On the thickness of a film with (11-20) faces required for a prescribed density of states near the Fermi level of CoPtO2 (R-3m)

Using VASP at the PBE level, we search for the thickness of a film with (11-20) faces at which the density of states near the Fermi level of CoPtO2 (R-3m) equals 0.552 states/eV per atom within 0.010 states/eV per atom. Calculations could be carried out only at 4.3, 5.7, 7.1 and 8.6 Å.

We begin at 5.7 Å, which gives 0.636 states/eV per atom.

Because the value is too high and one run alone does not reveal which way to proceed, a second calculation at 4.3 Å is carried out. It returns 0.902 states/eV per atom.

Reversing direction after the unfavourable step, we perform a run at 8.6 Å, which gives 0.556 states/eV per atom.

This value lies within the tolerance, and the search therefore ends after three runs.